Using SevenNet with SevenNet-0, we search for the biaxial strain in the (0001) plane that brings the mean nearest-neighbour distance of Zr2CN (R-3m) to 2.3305 Å within 0.0007 Å. Only the settings 0, +0.5, +1 and +1.5 % are admissible for the calculations.

At +0.5 %, the initial calculation yields 2.3353 Å. The value obtained so far is too high. It is known that stretching a crystal usually moves its atoms apart, so the search moves to 0 % and obtains 2.3308 Å. The run at 0 % gives 2.3308 Å, which meets the target of 2.3305 Å after two runs.